Which of 10 crystals that contain gallium had a density of 5.472 g/cm³, within 0.090 g/cm³? To find out, we calculated the density of one candidate at a time, using PBEsol in VASP. To guide the search, we used the mean atomic mass, which was already known for all candidates. The table below gives it.

\begin{tabular}{lr}
\hline
candidate & mean atomic mass (u) \\
\hline
ScAlGaN3 (Cc) & 30.61 \\
La2Sc4GaInN8 (Cmmm) & 47.14 \\
Ga2PbTe4 (Cccm) & 122.44 \\
AlGa5Sb6 (R3) & 92.18 \\
Y3Sc4GaN8 (Pmmm) & 39.27 \\
SrLi2Ga2 (I4/mmm) & 48.19 \\
SrCaGa2H2F8 (I4/mmm) & 30.08 \\
Ga4AsP3 (P-4m2) & 55.84 \\
GaInCdTe4 (I-4) & 115.34 \\
Ga5BAs2N4 (P3m1) & 47.11 \\
\hline
\end{tabular}

Our choice was guided by earlier results for crystals that contain gallium. In those, a higher mean atomic mass had mostly come with a higher density.

The search started with SrCaGa2H2F8. The calculation gave 3.765 g/cm³. We were below the target. Following the rule of thumb, we tried AlGa5Sb6, whose mean atomic mass of 92.18 u is higher. The result was 5.337 g/cm³. This was too low, so next we chose a crystal with a higher mean atomic mass: GaInCdTe4, whose mean atomic mass is 115.34 u. It gave 5.867 g/cm³. This search did not find a crystal, and it is worth seeing why it stopped. The results so far, read through the search rule, placed the wanted mean atomic mass between 92.18 u and 115.34 u, and no untried candidate lay in that range. The closest one was AlGa5Sb6, with 5.337 g/cm³. In total the search took three runs.